**Exercise: tuning the volume per atom of LaYSc2O6 (P-3m1) through the biaxial strain in the (0001) plane**

Our target is a volume per atom of 14.115 Å³ for LaYSc2O6 (P-3m1), with a tolerance of 0.010 Å³. The quantity to vary is the biaxial strain in the (0001) plane. Calculations are done with r2SCAN in VASP 6.6.1. Only the settings -1.5, -1, -0.5 and 0 % are available for the calculations.

We begin at 0 %. The result is 14.332 Å³.

We have a value that is too high. It is known that stretching a crystal usually gives it more volume. That points the search toward −0.5 %. With −0.5 % we obtain 14.262 Å³.

A straight line through the last two runs reaches the target at about −1.55 %. The nearest available setting is −1.5 %. It gives 14.117 Å³.

That completes the search. The answer is −1.5 %, with a value of 14.117 Å³, after three runs.